Controlling the band gap of Sc2Sb2Te3Se3 (Pm) by pressure

For Sc2Sb2Te3Se3 (Pm), we seek the pressure at which the band gap comes to 0.443 eV within 0.008 eV, using r2SCAN+D3(BJ) calculations in VASP. Calculations are available only at 0, 1, 2 and 4 GPa, so the answer must be chosen from these settings.

The search begins at 2 GPa with a value of 0.406 eV. This is too low, and one run does not show which way to go, so a second run follows at 0 GPa. It gives 0.496 eV. A linear estimate places the target at about 1.2 GPa. At 1 GPa, the nearest available setting, the result is 0.447 eV. This meets the target of 0.443 eV within the tolerance, and no further runs are needed.